Matching a wanted mean nearest-neighbour distance within crystals that contain tungsten

This search looks for a crystal with a mean nearest-neighbour distance of 1.7892 Å, within 0.0400 Å, among 11 crystals that contain tungsten. Each candidate in turn gets a vdW-DF-C09 calculation in SIESTA 5.4.2.

We already know the mean atomic mass of each candidate. The values follow.

| candidate | mean atomic mass (u) |
|---|---|
| RhW (CsCl type) | 143.38 |
| WMoO6 (Amm2) | 46.97 |
| TiWO4 (Cmmm) | 49.28 |
| TaNbW2Se8 (P-6m2) | 106.11 |
| WS2O (P4/mmm) | 65.99 |
| W2Se3S (P3m1) | 106.11 |
| WMoO6 (Pm) | 46.97 |
| Sr2ZnWO6 (P2_1/c) | 52.05 |
| W2S5O (I4/mmm) | 68.00 |
| W3Mo5N8 (P-3m1) | 71.46 |
| ZrHfW2Mo2 (Imm2) | 138.22 |

Earlier results for crystals that contain tungsten show that those with a higher mean atomic mass mostly have a larger mean nearest-neighbour distance. This guides the choice of the next candidate.

1. First, we calculate W3Mo5N8 and obtain 2.1544 Å.
2. Too high, so we turn to WMoO6 (Amm2), whose mean atomic mass of 46.97 u is lower. It gives 1.8123 Å.

That identifies the crystal in question, which ends the search after two runs.